## A survey of crystals of space group P2/m that contain sulfur for a chosen band gap

Calculations with HSE06 in VASP 6.6.1 are used to identify which of 10 crystals of space group P2/m that contain sulfur reaches a band gap of 0.90 eV, within 0.06 eV, by taking the candidates one at a time. It should be kept in mind that the geometries come from a prior relaxation with r2SCAN.

The following table gives the known mean atomic mass of each candidate.

| candidate | mean atomic mass (u) |
|---|---|
| Cd8SeS7 | 75 |
| HfPdTe2S2 | 101 |
| Bi4S3O3 | 98 |
| TiPdTe2S2 | 79 |
| Y4S3O3 | 50 |
| Pb8TeSe6S | 143 |
| Pb8SeS7 | 123 |
| ZrHf3S8 | 74 |
| ZrPdTe2S2 | 86 |
| AlCuSO | 35 |

For crystals of space group P2/m that contain sulfur, earlier results suggest that the mean atomic mass and the band gap tend to move in opposite directions: a higher mean atomic mass mostly comes with a smaller band gap. This guides the choice of candidates.

Taking Pb8TeSe6S first, we obtain 0.76 eV.

That result is too low, so a crystal with a lower mean atomic mass comes next: Pb8SeS7, whose mean atomic mass is 123 u. It gives 0.89 eV.

With that, the search is over, since this crystal matches the target within the tolerance after two runs.